Using SIESTA 5.4.2 with vdW-DF-C09, the workflow calculates the band gap of 11 crystals that contain gallium one by one until it finds a value of 1.65 eV, within 0.10 eV. Before these calculations, the crystal structures had been relaxed with a different method, PBEsol. Each candidate's mean atomic mass is already known and serves as a guide. The values are listed below.

| candidate | mean atomic mass (u) |
|---|---|
| AlGaCu2O4 (P312) | 36 |
| Ga3AsP2 (I-4m2) | 58 |
| GaPd4Ge (P-6m2) | 95 |
| YScGaN3 (Imm2) | 41 |
| AlGaB2N4 (R3m) | 22 |
| Ga3AlN4 (Pm) | 37 |
| AlGa2SbAs2 (Pmn2_1) | 73 |
| GaInO3 (R-3) | 47 |
| TaGaPb2N4 (P4mm) | 90 |
| Ga3Cd5 (Pmmm) | 96 |
| Al5GaP6 (P31m) | 33 |

In earlier results for crystals that contain gallium, crystals whose mean atomic mass is higher mostly have a band gap that is smaller, which serves as a guide for the selection. For AlGa2SbAs2, the first crystal calculated, the band gap is 0.56 eV. Since the result lies below the target, a crystal with a lower mean atomic mass is taken next: YScGaN3, at 41 u, which gives 0.87 eV. This is too low, so the next candidate should have a lower mean atomic mass. The choice is AlGaB2N4, whose mean atomic mass is 22 u, and it gives 2.69 eV. Following a straight line through the previous two results, the target should lie at a mean atomic mass near 33 u. Of the crystals not yet calculated, Al5GaP6 (33 u) is closest, giving 1.63 eV. Since the result lies within the tolerance around the target of 1.65 eV, this crystal is the one sought, and the search is complete.